## The minimum direct gap of AlGa2In3P6 (Cm) as a function of strain along [100] under uniaxial stress

To determine the strain along [100] under uniaxial stress that gives AlGa2In3P6 (Cm) a minimum direct gap of 1.30 eV (within 0.01 eV), I performed calculations with r2SCAN+D3(BJ) in GPAW. The geometries come from an earlier relaxation with r2SCAN. The available data are limited to the settings -1, 0, +1 and +2 %.

A first calculation at +1 % yields 1.36 eV.

The value is above the target, and a single run does not show which way to go. A second calculation at 0 % gives 1.41 eV.

The straight line through the previous two results meets the target near +2.2 %. I chose +2 % as the closest setting and obtained 1.30 eV.

This lies within the tolerance of the target, so I end the search here, after three runs.